The task in this entry is to find the biaxial strain in the (0001) plane at which the in-plane stress of AlCuO2 (P6_3/mmc) comes to 3.24 GPa, with a tolerance of 0.70 GPa. I use PBEsol in VASP. For this question I am restricted to runs at -2, -1, +1 and +2 %.

At −2 % the result is −7.63 GPa. I next try −1 %, because the current value is too low and more stretching needs more tensile stress. The run gives −3.64 GPa. The linear estimate through the last two points is +0.7 %. Taking the nearest available setting, +1 %, I obtain 3.32 GPa. This meets the target of 3.24 GPa within the tolerance, so no further run is needed.